# Finding the biaxial strain in the (11-20) plane that gives AlCuO2 (P6_3/mmc) a chosen band gap

Here we want to know what biaxial strain in the (11-20) plane brings the band gap of AlCuO2 (P6_3/mmc) to 2.302 eV, within a tolerance of 0.010 eV. Each step is a calculation with LDA (VWN) using FLEUR. These calculations start from structures that had already been relaxed with r2SCAN. For this question, the allowed settings are -3.6, -2.4, -1.2 and 0 %. A run at any other setting is not possible.

Starting at -1.2 %, the result is 2.130 eV. The value is too low. To learn which way to move, we need a second point, so we run at 0 % and get 1.996 eV. A straight line through the last two runs reaches the target at about -2.7 %. The nearest available setting is -2.4 %, which gives 2.263 eV. We are moving the right way but have not arrived. A run further on, at -3.6 %, gives 2.295 eV. Here the result matches the target of 2.302 eV within the tolerance, and the search ends.